At what pressure does W (bcc) reach a volume per atom of 15.925 Å³, within 0.020 Å³? Calculations with PBE in CP2K can answer that, as follows. Runs can be set up at 0, 2, 4 and 8 GPa, but not at any setting other than these.

The first run, at 0 GPa, gives 16.024 Å³. Here it helps to recall that pressure lowers the volume per atom. The value is currently too high, so the next run uses 4 GPa and gives 15.821 Å³. A straight line through the last two runs reaches the target at about 2.0 GPa. The nearest available setting is 2 GPa, which gives 15.921 Å³. That counts as a match for the target, and the search is finished after three runs.

The full list of runs, in the order they were carried out, is below.

\begin{tabular}{lr}
\hline
pressure (GPa) & volume per atom (Å³) \\
\hline
0 & 16.024 \\
4 & 15.821 \\
2 & 15.921 \\
\hline
\end{tabular}